**Finding the strain along [100] under uniaxial stress that gives SnPb2SeS2 (Imm2) a target volume per atom**

Runs with PBEsol in VASP 6.6.1 are to find the strain along [100] under uniaxial stress at which the volume per atom of SnPb2SeS2 (Imm2) is 25.95 Å³, within 0.02 Å³. Choice of setting is restricted to -2, -1, 0, +1 and +2 %.

First run at 0 %: 25.92 Å³.

The result so far is too low, and stretching a crystal usually gives it more volume. +2 % is therefore next and gives 26.10 Å³.

Between 0 % and +2 % the target is crossed. Next +1 %, giving 26.01 Å³.

The search ends with no setting in tolerance. The results for the neighbouring settings 0 % and +1 % bracket the target of 25.95 Å³. 0 % comes closest, at 25.92 Å³. Interpolating linearly between them gives about +0.3 %.